# Matching a wanted band gap within crystals that contain gallium

I searched 11 crystals that contain gallium for a band gap of 1.7 eV, allowing 0.1 eV either way, calculating one candidate at a time with BLYP in SIESTA. Before these calculations, the crystal structures were relaxed with PBEsol.

For all candidates the mean atomic mass was known beforehand, as listed here.

| candidate | mean atomic mass (u) |
|---|---|
| Ga2O3 (C2/m) | 37 |
| GaAlN2 (P-4m2) | 31 |
| GaAlP2 (P-4m2) | 40 |
| LiGaSe2 (Ibam) | 59 |
| MgScGaO4 (R3m) | 29 |
| Ga2O3 (R-3) | 37 |
| GaAlAs2 (P-4m2) | 62 |
| ScGaCuO4 (R3m) | 35 |
| Hf3Ti2Ga3 (P6_3/mcm) | 105 |
| GaAlSb2 (P-4m2) | 85 |
| AlGa (Cmmm) | 48 |

Among crystals that contain gallium, the earlier calculations mostly pair a higher mean atomic mass with a smaller band gap. I applied this rule only to crystals that contain gallium when choosing the next candidate.

I calculated Ga2O3 (C2/m) first. The result was 2.3 eV. To bring the value down, I turned to a crystal with a higher mean atomic mass. That was GaAlP2, at 40 u, which gave 1.7 eV. Since this result is within the tolerance, I stopped here. This is the crystal the search was for.